## Band gap of Si2GeO6 (C2) as a function of biaxial strain in the (001) plane

Problem: at which biaxial strain in the (001) plane does the band gap of Si2GeO6 (C2) reach 4.466 eV, within 0.006 eV? Calculations with PBEsol in SIESTA 5.4.2 answer this. The set of settings for which results can be obtained is limited to -2.4, -1.2, 0, +1.2 and +2.4 %.

First run: 0 %, result 4.482 eV.

Since the value exceeds the target and one run gives no direction, the next run is at +1.2 %. The result is 4.452 eV.

Result: no setting is within the tolerance. The target 4.466 eV is bracketed by the neighbours 0 % and +1.2 %, but both miss it. Closest: +1.2 %, with 4.452 eV. Linear estimate for the target: about +0.6 %.